### Finding the right share of Ag replaced by Pt for a target density in Ag2Au (C2/c)

My question here is simple: what share of Ag replaced by Pt brings the density of Ag2Au (C2/c) to 17.87 g/cm³, give or take 0.40 g/cm³? To find out, I ran PET-OMat-S calculations in UPET. I could only run the calculations at 0, 25, 50, 75 and 100 %, so the answer has to come from those settings.

I started at 25 % and got 14.58 g/cm³. The result is too low, and I do not yet know which way to turn. At 75 %, I get 18.09 g/cm³. That result lies within the tolerance, so two runs were all it took.